The question is which of 9 crystals that contain magnesium reaches a shear modulus of 26 GPa, within 2 GPa. I compute the candidates one by one with MACE-MPA-0 in MACE. The table gives the formation energy of each candidate, taken from earlier calculations.

<table>
<tr><th>candidate</th><th>structure</th><th>formation energy (eV/atom)</th></tr>
<tr><td>MgZnAl2Ga2O8</td><td>Imm2</td><td>-2.53</td></tr>
<tr><td>MgZnSe2</td><td>R-3m</td><td>-0.82</td></tr>
<tr><td>Mg4CuO5</td><td>I4/m</td><td>-2.36</td></tr>
<tr><td>Mg2NbGeO6</td><td>R3</td><td>-2.44</td></tr>
<tr><td>Mg2Pb3SeS4</td><td>R3m</td><td>-0.83</td></tr>
<tr><td>MgAgP</td><td>Pnma</td><td>-0.28</td></tr>
<tr><td>Ca2MgAs2H4O10</td><td>P-1</td><td>-2.02</td></tr>
<tr><td>LaMg2Ge2</td><td>P-3m1</td><td>-0.51</td></tr>
<tr><td>MgPd</td><td>CsCl type</td><td>-0.74</td></tr>
</table>

For crystals that contain magnesium, a higher formation energy has mostly gone with a lower shear modulus in earlier results, and this guided my choice. For MgPd, the first candidate, I get 34 GPa. That is too high, so I take a crystal with a higher formation energy next: LaMg2Ge2, with -0.51 eV/atom. It gives 26 GPa. With this result, the search is complete. This is the crystal I was after.